## Finding the biaxial strain in the (0001) plane that gives CuAuSn2 (P-3m1) a set density

Task: find the biaxial strain in the (0001) plane at which the density of CuAuSn2 (P-3m1) reaches 9.70 g/cm³ within 0.03 g/cm³, using PET-OMat-S calculations in UPET 0.3.1. The available settings are -1.5, 0, +1.5 and +3 %, and no others.

The run at 0 % comes out at 9.57 g/cm³.

Stretching a crystal usually lowers its density. With the value too low, the search moves to -1.5 %, which gives 9.72 g/cm³.

This matches 9.70 g/cm³ within the tolerance. The search ends after two runs.

Between the runs, an interpolation puts exactly 9.70 g/cm³ at about -1.30 %.